**Matching a work function specification within films that contain magnesium**

Using VASP 6.6.1 with PBEsol, 10 films that contain magnesium are screened one at a time for a work function of 3.953 eV, within 0.020 eV.

Below are the candidates with their mean nearest-neighbour distance, obtained in earlier calculations.

| candidate | crystal structure | film | mean nearest-neighbour distance (Å) |
|---|---|---|---|
| MgZr3(111) | Cu3Au type | 5.1 Å | 2.929 |
| Mg3Sn(111) | Cu3Au type | 12.8 Å | 3.113 |
| MgAgSb(110) | half-Heusler | 11.4 Å | 2.752 |
| MgCuSe2(100) | Pmn2_1 | 4.0 Å | 2.342 |
| MgCu(110) | P4mm | 8.8 Å | 2.543 |
| BaMg2Tl(110) | Heusler | 8.1 Å | 3.247 |
| Mg3Ag(0001) | – | 12 Å, Ag at the surface | 2.943 |
| MgAl2(10-11) | P-3m1 | 5.1 Å | 2.742 |
| MgFeRh2(110) | – | 8 Å, Mg at the surface | 2.505 |
| MgAlPt2(001) | – | 10 Å, Mg at the surface | 2.552 |

Guided by earlier results for films that contain magnesium, where a larger mean nearest-neighbour distance mostly came with a smaller work function, the search picks candidates accordingly. The first candidate is BaMg2Tl(110), and its work function comes out as 3.130 eV. Next, MgZr3(111), picked for its smaller mean nearest-neighbour distance of 2.929 Å because the last value was too low. It returns 4.019 eV. Drawing a straight line through the last two points places the target near a mean nearest-neighbour distance of 2.953 Å. Mg3Ag(0001) (2.943 Å) is nearest among those left and gives 3.950 eV. At 3.950 eV, Mg3Ag(0001) satisfies the target in three runs.